The question is at which biaxial strain in the (001) plane the maximum zone-centre phonon frequency without LO shift of VF2 (rutile) reaches 478 cm⁻¹, within 1 cm⁻¹. Calculations with PBEsol in GPAW are used to answer it. It should be recorded that runs were possible at -0.5, 0, +0.5 and +1 % and at no other settings.

The initial run at 0 % returned 471 cm⁻¹. As the value is too low and the direction is not yet known, a second point was calculated at +1 %. The result was 459 cm⁻¹. The last two results, joined by a straight line, indicate roughly -0.58 %. At -0.5 %, the closest setting, the result was 478 cm⁻¹. The target is thus met within the tolerance, and the search concludes.